At which thickness of a film with (11-20) faces does the band gap of GaAlAs2 (R3m) reach 0.852 eV, within 0.006 eV? Calculations with PBEsol in GPAW 26.7.0 answer this. Runs are possible only at 4, 8, 12 and 16 Å.

First run: at 12 Å, the value is 0.869 eV.

The value is above the target. The direction is not yet known, so a second run follows at 8 Å. It gives 0.989 eV.

The result moved away from the target. Reversing the direction, we run at 16 Å and get 0.854 eV.

This is within the tolerance of the target, 0.852 eV. The search ends here, after three runs.